The task is to find the pressure at which Si4Ge2PbC3 (R3m) has a lattice parameter a of 3.083 Å, within 0.004 Å. The runs use rev-vdW-DF2 in VASP 6.6.1. At settings other than 0, 2, 4, 6 and 8 GPa, no runs are possible.

To begin, 0 GPa is tried, giving 3.168 Å. Known from physics: pressure usually shortens the lattice parameters. With the current value too high, the search moves to 4 GPa and obtains 3.112 Å. Next comes 6 GPa, the available setting nearest to 6.1 GPa, where a straight line through the last two runs reaches the target. It gives 3.095 Å. By a linear estimate from the last two runs, the target lies near 7.4 GPa. The closest setting available, 8 GPa, gives 3.081 Å. The search therefore ends here, after four runs, with a result close enough to 3.083 Å.